Calculations with r2SCAN in VASP 6.6.1 were used to locate the pressure at which the volume per atom of Ti2AlAuO6 (P4/mmm) came to 10.559 Å³, within 0.030 Å³. Only the settings 0, 3, 6, 9 and 12 GPa were available for the calculations.

The starting point was 6 GPa, with a result of 10.703 Å³.

Because pressure lowers the volume per atom and the last result was too high, the search proceeded to 12 GPa. This run gave 10.427 Å³.

A linear estimate based on the last two runs gave about 9.1 GPa, and the next calculation was made at the nearest setting, 9 GPa. It gave 10.560 Å³.

The result was accordingly accepted as matching the target of 10.559 Å³, and the search was stopped.